Here the goal is a volume per atom of 14.11 Å³ for MgMnSO (Cm), to within 0.02 Å³, by adjusting the strain along [100] under uniaxial stress. I did the calculations with PBE in VASP. For this I'm restricted to runs at 0, +1.2, +2.4 and +3.6 %.

I started at +1.2 % and got 14.07 Å³. So far the value is too low. We know that stretching a crystal usually gives it more volume, so the next setting I tried was +2.4 %. It gave 14.16 Å³. So the search ends without a match. The neighbours +1.2 % and +2.4 % straddle 14.11 Å³, and neither is close enough. I would report +1.2 %, which gave 14.07 Å³, and note that a linear estimate places the target near +1.7 %.